The aim is the biaxial strain in the (0001) plane that brings the minimum direct gap of B2PN (R3m) to 0.95 eV within 0.03 eV. The calculations use GFN1-xTB in tblite 0.8.0. Calculations are available only at -2, -1, 0, +1 and +2 %.

The first run, at 0 %, gives 1.30 eV. This is above the target, and a single run does not show which way to move, so a second run is made at +2 %. It gives 0.97 eV. The target of 0.95 eV is thus met within the tolerance, and the search stops here.